## Step by step: matching a target estimated Vickers hardness among crystals that contain aluminium

Here we search among 14 crystals that contain aluminium for an estimated Vickers hardness of 6.3 GPa. A result within 0.3 GPa counts as a match. We calculate the candidates one after another with MACE-MPA-0 in MACE 0.3.16. Earlier calculations give us the bulk modulus of every candidate. These values are collected in the following table.

```
candidate,bulk modulus (GPa)
Al2In6Sb5As3 (C2),45.45
Al3In2Sb4As (Imm2),49.03
AlGa2InSb3P (Pm),49.22
Al3Ga2InP6 (P31m),85.88
Al2Ga4PN5 (P3m1),128.76
Al4Sb3As (P-43m),55.65
Al3In3As2N4 (P3m1),100.40
Al2Ga3InSb6 (P31m),48.92
AlGaIn2Sb4 (P-4m2),45.36
AlIn3SbAs2P (Pm),55.54
Al2GaN3 (Cmc2_1),174.38
AlIn4AsP4 (Imm2),69.83
Al2GaBSb4 (Pmm2),57.48
AlGa2BP3N (Pm),74.82
```

Among crystals that contain aluminium, a higher bulk modulus mostly goes together with a higher estimated Vickers hardness, as earlier results show. This gives us a useful hint for choosing the next candidate.

1. We begin the search with Al2Ga4PN5. The result is 10.6 GPa.
2. Since the value exceeds the target, the next candidate should have a lower bulk modulus. The calculation for Al3Ga2InP6, whose bulk modulus is 85.88 GPa, gives 6.3 GPa.

This matches the target of 6.3 GPa, so this crystal is the one we were looking for. The search took two runs.